This search varies the thickness of a film with (100) faces for OsS2 (Pnnm). The target mean nearest-neighbour distance is 2.225 Å, within 0.004 Å. Each run is a calculation with r2SCAN in VASP. Only the settings 4.5, 9, 13.5 and 18 Å can be computed.

The first run, at 18 Å, gives 2.279 Å.

The value from the first run is too high. That run used an extreme setting, so only one direction is left. We take 9 Å next. The result is 2.223 Å. This is within the tolerance. The search ends.